### The share of Ba replaced by Ca that gives Ba3SrNb2O9 (P-3m1) a chosen density

Runs with AM05 in VASP determine the share of Ba replaced by Ca at which Ba3SrNb2O9 (P-3m1) has a density of 5.722 g/cm³, within 0.090 g/cm³. Only the settings 0, 33.3, 66.7 and 100 % are available for this search.

At 66.7 %, the first calculation gives 4.436 g/cm³. The result lies below the target. A second run at 0 % shows the direction and gives 5.777 g/cm³. With this result inside the tolerance, the search concludes after two runs.